# Share of Zn replaced by Mn and the lattice parameter a of ZnCdO2 (Cm)

This search looked for the share of Zn replaced by Mn that brought the lattice parameter a of ZnCdO2 (Cm) to 12.673 Å, within 0.007 Å, using PBE calculations in VASP. Only 0, 33.3, 66.7 and 100 % were available as settings for the runs.

The first run, at 66.7 %, gave 12.773 Å. The value was above the target. With only one run the direction was unknown, so a second run followed at 33.3 %, giving 12.743 Å. The last step went the right way but not far enough, so the next run was at 0 %, further on. It gave 12.673 Å. This met the target within the tolerance. In all, three runs were made.